### Finding the biaxial strain in the (001) plane at which HfPt2SnSe8 (P2/m) reaches a chosen density

This part asks at which biaxial strain in the (001) plane the density of HfPt2SnSe8 (P2/m) comes to 7.855 g/cm³, with a tolerance of 0.006 g/cm³. To answer this, calculations were run with rev-vdW-DF2 in VASP. Calculations can only be carried out at the following settings: -1.5, -0.75, 0, +0.75 and +1.5 %.

The first run, at 0 %, gives 7.763 g/cm³.

The current result is too low. From physics it is known that stretching a crystal usually lowers its density. Following this, the next run used -1.5 % and gave 7.851 g/cm³.

This meets the target of 7.855 g/cm³ within the tolerance, and the search ends.